Aim: among 8 crystals with the rock-salt structure, find one with a band gap of 4.532 eV, within 0.200 eV. Candidates are calculated one by one with PBE0 in VASP 6.6.1. Structures come from an earlier relaxation with PBEsol. Known mean atomic mass of the candidates:

```
candidate,mean atomic mass (u)
PbSe,143.09
CdO,64.20
MgO,20.15
MgSe,51.64
CaTe,83.84
MgS,28.18
LiCl,21.20
BaS,84.70
```

Since a higher mean atomic mass has mostly meant a smaller band gap for crystals with the rock-salt structure in earlier results, the next candidate is picked by its mean atomic mass. The first candidate, CdO, gives 1.576 eV. To go up, the next choice is MgO, whose mean atomic mass of 20.15 u is lower. It gives 7.142 eV. A straight line through the last two results puts the target at a mean atomic mass of about 40.81 u. Of those left, MgSe comes nearest (51.64 u) and gives 3.404 eV. The linear estimate from the last two results is a mean atomic mass of about 42.14 u. The closest remaining candidate is MgS, at 28.18 u: 4.569 eV. With this result the search has found its crystal, after four runs.